Target: a formation energy of 0.41 eV/atom, within 0.04 eV/atom. Candidates: 9 crystals of space group Pmmm that contain boron. I calculate them one by one with PBEsol, in GPAW.

From previous calculations, the candidates have the following volumes per atom:

```
candidate,volume per atom (Å³)
ZnInB4,9.985
NbMoB4,8.848
ZnPbB4,11.304
ZnGeB4,9.455
Ti2TaNbB8,8.718
ZrAlB4,9.271
VMoB4,8.196
ZnSnB4,10.418
TaMoB4,8.853
```

My choice follows earlier results for crystals of space group Pmmm that contain boron, in which the formation energy is mostly higher where the volume per atom is larger.

ZrAlB4 comes first. It gives -0.50 eV/atom.

That is below the target. Next is ZnSnB4, with a larger volume per atom of 10.418 Å³. Result: 0.48 eV/atom.

The last two results, joined by a straight line, point to a volume per atom of about 10.336 Å³. I pick ZnInB4, at 9.985 Å³, and get 0.43 eV/atom.

This crystal meets the target. Done after three runs.